Worked example: choosing from crystals that contain gold by elastic constant C12

We are given 10 crystals that contain gold and wish to find one whose elastic constant C12 lies within 4 GPa of 141 GPa. The elastic constant C12 is computed for a single candidate at a time, with PET-OMat-S in UPET.

The following table lists the formation energy of the candidates, as found in earlier calculations.

```
candidate   structure  formation energy (eV/atom)
LiAgAuSn        F-43m                       −0.30
Li2AuP       P6_3/mmc                       −0.61
CoCu2AuSn4       P3m1                       −0.07
LiAl2AuPd4       R-3m                       −0.69
Zr2FeAu3         R-3m                       −0.16
Zn2AuRe        P4/mmm                        0.10
Rb2InAuI6      P4/mmm                       −0.88
RbTl6Au4        P-6m2                       −0.12
ZnNiCuAu        F-43m                       −0.07
PrCdAu       P6_3/mmc                       −0.60
```

For crystals that contain gold, earlier results indicate that the elastic constant C12 is mostly higher where the formation energy is higher. We let this steer the search.

For the first candidate, Rb2InAuI6, we obtain an elastic constant C12 of 12 GPa. Since the value is too low, we choose CoCu2AuSn4, with a higher formation energy of −0.07 eV/atom, and obtain 71 GPa. To bring the value up, we move to Zn2AuRe, whose formation energy of 0.10 eV/atom is higher. Its result is 139 GPa. This is the crystal we were looking for, so the search ends here.